## Setting the minimum direct gap of SnO2 (rutile) by varying the biaxial strain in the (110) plane

Which biaxial strain in the (110) plane gives SnO2 (rutile) a minimum direct gap of 1.15 eV, allowing 0.04 eV? The answer comes from calculations with LDA, run in FLEUR MaX-R8.1. The geometries are those obtained by relaxing each crystal with r2SCAN. Runs can only be done at -2, -1, 0, +1 and +2 %. Nothing in between is available.

The first run, at 0 %, gives 0.95 eV.

This is too low, and a single run does not show which way to go. A second run at +2 % gives 0.56 eV.

Joining the last two results by a straight line gives about -1.0 % for the target. At -1 %, the nearest setting, the result is 1.15 eV.

The target of 1.15 eV is met within the tolerance, and the search finishes after three runs.

The table lists all runs described above, in the order in which they were made.

<table>
<tr><th>strain (%)</th><th>minimum direct gap (eV)</th></tr>
<tr><td>0</td><td>0.95</td></tr>
<tr><td>2</td><td>0.56</td></tr>
<tr><td>-1</td><td>1.15</td></tr>
</table>